Target: an effective electron mass of 0.15 mₑ within 0.02 mₑ, among 9 crystals that contain gallium. Each candidate is calculated in turn with SCAN+rVV10 in VASP. The band gap of each candidate is known from earlier calculations:

| candidate | band gap (eV) |
|---|---|
| YGaO3 (R-3c) | 4.9 |
| AlGaTlP3 (P3m1) | 0.8 |
| Ga4SbAs2P (P-42m) | 0.4 |
| AlGaBP3 (P3m1) | 1.3 |
| AlGa2InO6 (Cm) | 2.8 |
| LaYGa2O6 (R32) | 4.5 |
| AlGaIn4N6 (P3m1) | 0.5 |
| MgGaInS4 (R3m) | 1.2 |
| GaN (wurtzite) | 2.2 |

Among crystals that contain gallium, those with a larger band gap have mostly had a larger effective electron mass in earlier results, and the choice of candidates follows this. The first candidate is LaYGa2O6, with an effective electron mass of 0.51 mₑ. This is too high, so a crystal with a smaller band gap comes next: MgGaInS4, with 1.2 eV. It gives 0.22 mₑ. A straight line through the last two results puts the target at a band gap of about 0.4 eV. Of those left, Ga4SbAs2P comes nearest (0.4 eV) and gives 0.04 mₑ. A linear estimate from the last two results places the target near a band gap of 0.9 eV. The closest remaining candidate is AlGaTlP3, at 0.8 eV, giving 0.10 mₑ. Band gap of the wanted crystal, as inferred from the results and the search rule: between 0.8 eV and 1.2 eV. No untried candidate lies in this range, so the search stops here. The closest value, 0.10 mₑ, belongs to AlGaTlP3.